Among 10 crystals of space group Pnma, a formation energy of -0.5430 eV/atom, within 0.1000 eV/atom, is sought. Each candidate is calculated in turn with MACE-MPA-0 in MACE. Earlier calculations give the mean nearest-neighbour distance for each candidate, as follows.

```
candidate,mean nearest-neighbour distance (Å)
HfMoC,2.1525
YCu,2.7938
MgHfO3,2.0685
MgZrO3,2.0692
TaSi,2.4934
TiTaSi,2.5793
CaCO3,1.5128
Co2Si,2.3083
LaTiO3,2.1141
Ru2Si,2.4540
```

Within crystals of space group Pnma, earlier results show mean nearest-neighbour distance and formation energy mostly rising together, a larger mean nearest-neighbour distance with a higher formation energy. This guides the search. LaTiO3 is calculated first and gives -3.3824 eV/atom. The value falls short of the target, so the next candidate has a larger mean nearest-neighbour distance. YCu, at 2.7938 Å, gives -0.2520 eV/atom. Following a linear estimate, the target should lie at a mean nearest-neighbour distance of about 2.7306 Å. No remaining crystal is closer to this than TiTaSi, at 2.5793 Å. Its result is -0.5852 eV/atom. This is within the tolerance, and the search stops at this crystal after three runs.